## The biaxial strain in the (11-20) plane at which SiSn (P3m1) reaches a desired volume per atom

This search asks which biaxial strain in the (11-20) plane gives SiSn (P3m1) a volume per atom of 26.81 Å³, to within 0.05 Å³. Each step is a GFN1-xTB calculation in tblite. We can compute the crystal only at -2, -1, 0, +1 and +2 %.

The search opens at -2 % with a result of 26.71 Å³. The value so far is too low. Since stretching a crystal usually gives it more volume, the next run moves to -1 %, which gives 26.96 Å³. No setting meets the target. The neighbours -2 % and -1 % bracket 26.81 Å³, but both miss it by more than the tolerance allows. Of the two, -2 % comes closest with 26.71 Å³, and a straight line between them crosses the target near -1.6 %.